Here we search 12 crystals that contain germanium for a transverse speed of sound of 2.0 km/s. The tolerance is 0.1 km/s. We calculate one candidate after the other with MACE-MPA-0 in MACE 0.3.16.

For each candidate we already know the mean atomic mass. The table lists it.

| candidate | structure | mean atomic mass (u) |
|---|---|---|
| NiPt2Ge2 | Amm2 | 118.82 |
| Pd4Si3Ge | Pm | 72.82 |
| Mg2SiGeAs4 | I-4 | 56.13 |
| LaNbSiGeO8 | I-4m2 | 38.38 |
| SiGeSn2 | Pm | 84.53 |
| Ge2TeSe | R3m | 87.96 |
| GeSn3O8 | Cmmm | 46.40 |
| Ni2Pd2Si3Ge | Pm | 60.89 |
| Ta3Si4Ge2 | Fmm2 | 88.94 |
| FeGePb | Pbcm | 111.89 |
| BeCoNiGe | F-43m | 49.82 |
| TiNiGe | half-Heusler | 59.73 |

Earlier results for crystals that contain germanium show that those with a higher mean atomic mass mostly have a lower transverse speed of sound. We use this to guide the choice.

Our first calculation is for Mg2SiGeAs4. It gives 2.4 km/s.

This is too high, so we go to a crystal with a higher mean atomic mass. That is Ni2Pd2Si3Ge, with 60.89 u. Its result is 2.9 km/s.

The result for Ni2Pd2Si3Ge moved away from the target. That goes against the rule of thumb. So the mean atomic mass is not all that counts. The search goes on. We are above the target. So we look for a higher mean atomic mass. Ta3Si4Ge2, at 88.94 u, gives 3.3 km/s.

This is further from the target than before, even though Ta3Si4Ge2 was chosen by the rule of thumb. Clearly the mean atomic mass is not the only thing that matters. We keep going. We are above the target. So we look for a higher mean atomic mass. NiPt2Ge2, at 118.82 u, gives 2.0 km/s.

It meets the target within the tolerance. We have found our crystal.